The aim is to find the pressure at which MgIn2GeO6 (P-6m2) has a density of 6.23 g/cm³, to within 0.01 g/cm³. The runs use PET-OMAD-S+D3(BJ) in UPET 0.3.1. The available settings are 0, 2, 4, 6 and 8 GPa, and no others.

The first run, at 0 GPa, gives 6.02 g/cm³.

The value so far is too low. Since pressure raises the density, the next setting to try is 2 GPa. It gives 6.09 g/cm³.

The last two runs, joined by a straight line, point to about 6.0 GPa. So the next run is at 6 GPa, the nearest setting available, and it gives 6.23 g/cm³.

Good enough. The search is finished.